To find a crystal with a maximum atomic spin moment of 4.221 μB (tolerance 0.100 μB) among 13 crystals that contain tellurium, we calculated candidates individually with PBE in VASP 6.6.1.

Earlier calculations provide the mean nearest-neighbour distance for every candidate, as given below.

| candidate | structure | mean nearest-neighbour distance (Å) |
|---|---|---|
| BaCoSnTe4 | I-4 | 2.780 |
| RbFeTe2 | C2/c | 2.847 |
| Mg2Mn2Te3Se | P3m1 | 2.877 |
| MnCoTeSe | P3m1 | 2.599 |
| Zn2CrTe3 | Imm2 | 2.678 |
| MnZnTe2 | P312 | 2.875 |
| Mn2ZnTe3 | P-3m1 | 2.875 |
| Eu3Te2S | P-3m1 | 3.106 |
| KFeTe2 | C2/c | 2.809 |
| Na2CeTe2F | Cmmm | 2.829 |
| TaVTe5Se3 | P1 | 2.731 |
| MgMnTeO | Pm | 2.301 |
| Rb2MnTe2 | Ibam | 3.159 |

The choice of the next candidate was based on earlier results for crystals that contain tellurium, in which a larger mean nearest-neighbour distance mostly accompanies a larger maximum atomic spin moment.

We began with KFeTe2, whose maximum atomic spin moment comes out as 2.888 μB. Next, Mg2Mn2Te3Se was chosen for its larger mean nearest-neighbour distance of 2.877 Å, since the previous value was too low. It yields 4.288 μB. No other candidates were needed, because this crystal meets the target of 4.221 μB within the tolerance.